### A search among crystals with the rock-salt structure for a chosen lattice parameter a

Here the question is which of 9 crystals with the rock-salt structure reaches a lattice parameter a of 7.00 Å, give or take 0.03 Å. The lattice parameter a is computed for one candidate at a time, with PBE+D3 in CP2K 2026.2.

Each candidate is listed with its mean atomic mass, which is known beforehand.

\begin{tabular}{lr}
\hline
candidate & mean atomic mass (u) \\
\hline
CaSe & 59.52 \\
CdSe & 95.69 \\
AgCl & 71.66 \\
NaF & 20.99 \\
AgI & 117.39 \\
CaS & 36.07 \\
BaTe & 132.47 \\
KCl & 37.27 \\
LaAs & 106.92 \\
\hline
\end{tabular}

Earlier results for crystals with the rock-salt structure show that those with a higher mean atomic mass mostly have a larger lattice parameter a, and we use this to guide the choice.

NaF is the first candidate. Its result is 4.66 Å. This is too low, so we move to a crystal with a higher mean atomic mass: BaTe, with 132.47 u. It gives 7.01 Å. The result is within the tolerance, so this is the crystal we were looking for.